Target: a transverse strain of 0.16 % ± 0.03 % for SiGe (P3m1), by adjusting the strain along [0001] under uniaxial stress. Calculations: PBEsol, GPAW. Runs are only possible at the settings -2, -1, +1 and +2 %.

The first run, at -2 %, gives 0.37 %. The current result is too high, and a crystal that is stretched in one direction usually shrinks across it. The search therefore moves to +1 % and obtains -0.17 %. The last two runs, joined by a straight line, point to about -0.8 %. The closest setting we can use is -1 %, giving 0.17 %. With this result inside the tolerance, the search is complete.